**Screening crystals that contain zirconium for a given formation energy**

Which of 13 crystals that contain zirconium has a formation energy of -1.30 eV/atom, within 0.10 eV/atom? We answer this by calculating the formation energy of one candidate after another with PBE in VASP. Earlier calculations provide the volume per atom of each candidate, listed as follows.

```
candidate,structure,volume per atom (Å³)
Zr3Si2GeN8,C2,12.4
ZrW2C3,P-3m1,11.2
Zr2Mo2Si3Ge,Pm,17.0
Zr2NbO6,P-3m1,10.9
ZrMoCN,P3m1,11.7
Zr4Hf3Si,Pmm2,21.7
ZrSn3O8,I-42m,11.9
ZrGeSn2O8,Pmm2,11.5
Zr2TiSiO8,Cmm2,11.1
ZrTaN2,P4/mmm,11.4
BaZrNi10,P6/mmm,14.0
Zr2HfS6,P-3m1,20.3
Zr6Ga16FeOs6,Fm-3m,16.5
```

The choice of candidates follows a trend from earlier results for crystals that contain zirconium: a larger volume per atom mostly comes with a higher formation energy.

The first candidate is Zr6Ga16FeOs6, with a calculated formation energy of -0.33 eV/atom. The value is too high. We therefore turn to Zr3Si2GeN8, whose volume per atom is smaller at 12.4 Å³, and obtain -1.02 eV/atom. Being above the target, the result calls for a smaller volume per atom. The next candidate, ZrTaN2 at 11.4 Å³, gives -1.30 eV/atom. This crystal is therefore the one sought, found after three runs.